The question was which of 12 crystals with the zinc-blende structure comes to a cohesive energy of 5.004 eV/atom, within 0.100 eV/atom. I calculated the cohesive energy one candidate at a time with PBEsol in VASP. For the structures, I took the ones previously relaxed with AFQMC.

The mean atomic mass was known beforehand for all candidates, and I have listed it in the table below.

```
candidate  mean atomic mass (u)
AlN                        20.5
InP                        72.9
CdTe                      120.0
ZnS                        48.7
GeC                        42.3
BN                         12.4
MgS                        28.2
SiC                        20.0
SnC                        65.4
GaAs                       72.3
BeS                        20.5
PbTe                      167.4
```

In earlier results for crystals with the zinc-blende structure, the ones with a higher mean atomic mass mostly have a lower cohesive energy, so I picked candidates with that in mind.

To begin with I took InP, which gave 3.526 eV/atom. The value fell short, so I went on to AlN, whose mean atomic mass of 20.5 u is lower. It came out at 6.081 eV/atom. From a straight line through the last two results I estimated a mean atomic mass of about 42.6 u, and GeC, at 42.3 u, was the closest one still untried. Its result was 5.846 eV/atom. This was too high, which called for a higher mean atomic mass. I chose SnC at 65.4 u, and the result was 5.157 eV/atom. A linear estimate from the last two results gives a mean atomic mass of roughly 70.5 u, so I took GaAs, the nearest of those left at 72.3 u, and got 3.554 eV/atom. We have now finished five runs without finding a suitable crystal. Taken together, the search rule and the results suggest a mean atomic mass somewhere between 65.4 u and 72.3 u, with 5.004 eV/atom as the value we were after, but there is no candidate left to try in that range. For reference, the closest value came from SnC, which gave 5.157 eV/atom.